The search is among 11 crystals of four elements. The target is an effective hole mass of 1.656 mₑ, within 0.060 mₑ. Calculations are made singly, with PBEsol in Quantum ESPRESSO. The band gap of each candidate is known from earlier calculations. The values are listed below.

```
candidate            band gap (eV)
SrLa2P2Cl2 (Cc)              1.028
MgSc4ZnO8 (F-43m)            3.607
Al2GaInO6 (P-3m1)            2.664
Na3PSe2S2 (P2_1)             1.423
Al3GaSb2As2 (P-4m2)          0.762
Na3As2PI2 (Fmm2)             1.090
ZnCd3Te3Se (R3m)             0.352
Zr2TiSiO8 (C2/m)             1.517
YAl2GaN4 (P2/m)              0.748
MgZn2BeS4 (R3m)              2.641
Al3In4As4P3 (R3m)            0.416
```

It has been found for crystals of four elements that, where the band gap is larger, the effective hole mass is mostly larger as well. This guides the search. The search begins with Zr2TiSiO8. It gives 1.985 mₑ. This is too high. So a crystal with a smaller band gap is taken next: Na3As2PI2, with 1.090 eV. It gives 0.827 mₑ. The target is placed at a band gap of about 1.396 eV by a straight line. The nearest candidate left is Na3PSe2S2, with 1.423 eV. It gives 0.828 mₑ. The search ends without a match. From the results so far and the search rule, the wanted crystal should have a band gap between 1.423 eV and 1.517 eV. No untried candidate falls in this range. The closest result was obtained for Zr2TiSiO8, at 1.985 mₑ.